# Crystals that contain lead screened for a given maximum zone-centre phonon frequency without LO shift

Among 13 crystals that contain lead, one with a maximum zone-centre phonon frequency without LO shift of 207.19 cm⁻¹, within 20.00 cm⁻¹, was sought. Each candidate was calculated in turn with PBEsol in GPAW.

The candidates, with their volume per atom from earlier calculations, were as follows.

| candidate | structure | volume per atom (Å³) |
|---|---|---|
| Li3Pb | Fm-3m | 18.239 |
| Pb4SeS3 | Pm-3m | 26.370 |
| MgPbS2 | P4/mmm | 22.159 |
| TiSnPb2O6 | Fm-3m | 12.752 |
| SnPb3Se4 | Pm-3m | 27.808 |
| Cd2Pb2Te3Se | P3m1 | 37.496 |
| LiPb | WC type | 22.939 |
| Sn2PbC3 | P3m1 | 16.597 |
| CaPbO2 | P-6m2 | 15.377 |
| MgPb2SeS2 | I4/mmm | 24.028 |
| GePb2Se3 | P-3m1 | 25.875 |
| CdPbSeS | P4/mmm | 23.930 |
| SnPbO3 | cubic perovskite | 13.456 |

The candidates were ordered using earlier results for crystals that contain lead: in those, a larger volume per atom mostly meant a lower maximum zone-centre phonon frequency without LO shift.

The search began with Pb4SeS3, which gave 111.12 cm⁻¹. The value was below the target. A smaller volume per atom was needed, and CdPbSeS, at 23.930 Å³, gave 142.22 cm⁻¹. By a straight line through the last two points, the target lay at a volume per atom of about 18.833 Å³. Among the remaining candidates Li3Pb was nearest (18.239 Å³) and gave 343.29 cm⁻¹. A straight line through the last two results put the target at a volume per atom of about 22.091 Å³. Of the candidates left, MgPbS2 came nearest, at 22.159 Å³, and gave 205.77 cm⁻¹. That result was within the tolerance, and the search among the crystals ended with this one.